## Thickness of a film with (001) faces as a control parameter for the electron affinity of KNaTe (Pnma)

Calculations at the PBEsol level with Quantum ESPRESSO were used to find the thickness of a film with (001) faces for which the electron affinity of KNaTe (Pnma) equals 1.72 eV to within 0.03 eV. All calculations were performed on geometries previously relaxed with PBE. No runs are possible at settings other than 4.7, 9.4, 14.1 and 18.8 Å.

The first calculation, performed at 18.8 Å, yielded 1.79 eV.

The first run sat at the edge of the available settings and exceeded the target. The search therefore moved inward to 14.1 Å, where the result was 1.78 eV.

The result moved toward the target without reaching it. A run at 9.4 Å, further in the same direction, gave 1.70 eV.

The deviation from the target of 1.72 eV is smaller than the tolerance, and the search was stopped at this point.